We seek the biaxial strain in the (001) plane at which Si2Ge3Sn (I-4m2) has a mean nearest-neighbour distance of 2.52 Å, within 0.01 Å. The answer comes from PBE calculations in the unnamed plane-wave code. The calculations can be done at 0, +1, +2 and +3 % only.

First, a run at 0 %. It gives 2.48 Å. A value that is too low calls for a change of setting. Since stretching a crystal usually moves its atoms apart, the change went toward +1 %. This gave 2.49 Å. This moved toward the target, but not far enough. We go further, to +2 %. The result is 2.50 Å. The step helped but was too small. Going on to +3 % gives 2.52 Å. This is close enough to the target of 2.52 Å. The search stops here.